Candidates: 13 crystals of space group P4/nmm. Wanted: a density of 13.49 g/cm³, tolerance 0.40 g/cm³. The density is computed candidate by candidate with WC in Quantum ESPRESSO. Known mean atomic mass of each candidate:

| candidate | mean atomic mass (u) |
|---|---|
| TiVSi | 42.3 |
| NaAlSi | 26.0 |
| TaVN | 82.0 |
| ZrWN | 96.4 |
| MoO3 | 36.0 |
| PdMoGe | 91.7 |
| ZrTiSi | 55.7 |
| TaNbN | 96.0 |
| HfTiSi | 84.8 |
| ScTiSi | 40.3 |
| TiTa | 114.4 |
| NaLiO | 15.3 |
| PdIrGe | 123.8 |

Known trend for crystals of space group P4/nmm: mean atomic mass and density mostly rise together. The choice of candidates follows this.

1. Candidate 1 is NaLiO. The calculated density is 2.46 g/cm³.
2. Too low. So the next pick has a higher mean atomic mass. TiTa, with 114.4 u, gives 11.05 g/cm³.
3. The result is below the target. PdIrGe has a higher mean atomic mass (123.8 u) and is tried next. It gives 13.32 g/cm³.

The target was 13.49 g/cm³. This crystal meets it. No further candidates are needed.